At which pressure does the volume per atom of MgCdSn2S4 (Cmmm) come to 20.6 Å³, within 0.1 Å³? To answer this, PET-OMAD-S calculations are run in UPET at several settings. No run can be made at settings other than 0, 2, 4, 6 and 8 GPa.

At 0 GPa, the first calculation gives 21.2 Å³. The current result is too high. Since pressure lowers the volume per atom, the next setting is chosen on the side that corrects this, which is 2 GPa. It gives 20.6 Å³. The search is complete after two runs, because this value is within the tolerance.